# Static permittivity of ZnSn3O4 (I4mm) as a function of strain along [001] under uniaxial stress

At which strain along [001] under uniaxial stress does the static permittivity of ZnSn3O4 (I4mm) reach 15.9, to within 0.1? Calculations with PBE+D3(BJ) in VASP answer this. The choice is restricted to -2, -1, 0, +1 and +2 %.

At 0 %, the first calculation gives 16.5. Too high. The direction is not yet known, so a second run is made at -1 %. It gives 16.8.

The last two runs, joined by a straight line, point to about +2.0 %. The run is made at +2 %, the nearest setting, and gives 15.9. This lies close enough to the target of 15.9, and the search stops after three runs.